The task is to find an entropy at 298 K of 39.1 J/(K·mol of atoms), within 0.8 J/(K·mol of atoms), among 10 crystals that contain scandium. Candidates are calculated one at a time using PET-OMAD-S in UPET.

We start from the mean atomic mass of each candidate, already available and shown below.

| candidate | mean atomic mass (u) |
|---|---|
| ScAl3Ir4 (Im-3m) | 111.8 |
| Sc4Cu3Ag (Im-3m) | 59.8 |
| YScInN3 (P3m1) | 48.5 |
| ScGaAsP (R3m) | 55.1 |
| Sc4Ag3Rh (Im-3m) | 75.8 |
| ScAg4 (I4/m) | 95.3 |
| ScS (rock salt) | 38.5 |
| Sc4SN3 (Pm-3m) | 31.7 |
| ScN (P6_3/mmc) | 29.5 |
| Sc3AlO (Pm-3m) | 35.6 |

The choice is guided by earlier results for crystals that contain scandium: where the mean atomic mass is higher, the entropy at 298 K is mostly higher as well.

1. The first result, for ScGaAsP, is 32.2 J/(K·mol of atoms).
2. To raise the value, the next candidate has a higher mean atomic mass. This is Sc4Ag3Rh at 75.8 u, giving 39.1 J/(K·mol of atoms).

That meets the target of 39.1 J/(K·mol of atoms) within the tolerance. The search ends here, after two runs.